**The elastic constant C33 of crystals of three elements and the search for a target value**

Which of 13 crystals of three elements has an elastic constant C33 of 82 GPa, within 10 GPa? To answer this, candidates are calculated one after another with MACE-MPA-0 in MACE.

For each candidate, the volume per atom was already available from earlier calculations:

<table>
<tr><th>candidate</th><th>volume per atom (Å³)</th></tr>
<tr><td>CuGeO2 (P3m1)</td><td>13.1</td></tr>
<tr><td>VMnFe4 (P-6m2)</td><td>12.0</td></tr>
<tr><td>AuRhBi4 (I422)</td><td>25.5</td></tr>
<tr><td>LuYCu6 (R-3m)</td><td>17.0</td></tr>
<tr><td>Fe5NiRh4 (P4/m)</td><td>13.3</td></tr>
<tr><td>Al4Ga3Tl (R-3m)</td><td>19.1</td></tr>
<tr><td>MoSO6 (P4/mmm)</td><td>11.9</td></tr>
<tr><td>In2CO (P4/mmm)</td><td>13.7</td></tr>
<tr><td>Cd4SnS5 (R-3m)</td><td>21.6</td></tr>
<tr><td>Ti2CO (R-3m)</td><td>10.1</td></tr>
<tr><td>SrGeN2 (P4/nmm)</td><td>14.3</td></tr>
<tr><td>MgZn2Se3 (P-3m1)</td><td>19.8</td></tr>
<tr><td>Hg2AsBr (R-3m)</td><td>26.9</td></tr>
</table>

Among crystals of three elements, a larger volume per atom has mostly come with a lower elastic constant C33 in earlier results. The search used this to decide which candidate to try.

The first candidate is CuGeO2, and its elastic constant C33 comes out as 108 GPa.

Because this is too high, we move to a larger volume per atom and calculate SrGeN2, whose volume per atom is 14.3 Å³. This gives 209 GPa.

The result for SrGeN2 moved away from the target, against the rule of thumb, so the volume per atom is not all that counts. The search continues. Since the value is too high, the next candidate is MgZn2Se3, with a larger volume per atom of 19.8 Å³. Its result is 120 GPa.

A straight line through the last two results puts the target at a volume per atom of about 22.1 Å³. Of the remaining candidates, Cd4SnS5 comes nearest (21.6 Å³), and it gives 104 GPa.

From a straight line through the last two results, the target should lie at a volume per atom of about 24.1 Å³. AuRhBi4, at 25.5 Å³, is the nearest of those left and gives 85 GPa.

The search stopped here, since this crystal gives the required value within the tolerance.